Target: density = 1.5 g/cm³ ± 0.1 g/cm³. Candidates: 8 crystals of space group P-6m2 that contain magnesium. Method: LDA in VASP, one candidate per run.

The mean atomic mass of each candidate is already known and is listed below.

\begin{tabular}{lr}
\hline
candidate & mean atomic mass (u) \\
\hline
LiMg5 & 21.4 \\
CaMg3 & 28.2 \\
Ca3Mg & 36.1 \\
LiMg2 & 18.5 \\
Li5Mg & 9.8 \\
Y3Mg & 72.8 \\
MgZn3 & 55.1 \\
SrMg3 & 40.1 \\
\hline
\end{tabular}

Among crystals of space group P-6m2 that contain magnesium, a higher mean atomic mass has in earlier results mostly gone with a higher density. The choice of candidates follows this rule.

The first candidate is Ca3Mg, with a density of 1.8 g/cm³.

The result exceeds the target. The next candidate has a lower mean atomic mass: LiMg5 (21.4 u), giving 1.7 g/cm³.

The value is above the target, which calls for a lower mean atomic mass. LiMg2, at 18.5 u, gives 1.5 g/cm³.

This crystal is the one sought, and the search ends after three runs.